The question is simple: for which pressure does the lattice parameter c of HfSnO4 (Cmmm) come to 3.1971 Å, within a margin of 0.0020 Å? Calculations with WC in GPAW supply the answer. Any answer has to come from a short list, since runs are available at 0, 2.5, 5 and 7.5 GPa and nowhere in between.

At 0 GPa, the starting point, the result is 3.1998 Å. So far the value is too high. Since pressure usually shortens the lattice parameters, the next setting to try is 2.5 GPa, which gives 3.1922 Å. Neither 0 GPa nor 2.5 GPa will do, although the target of 3.1971 Å sits between their results. These are neighbouring settings, so nothing in between is available. The best that can be offered is 0 GPa, at 3.1998 Å, while a linear estimate places the ideal setting near 0.9 GPa.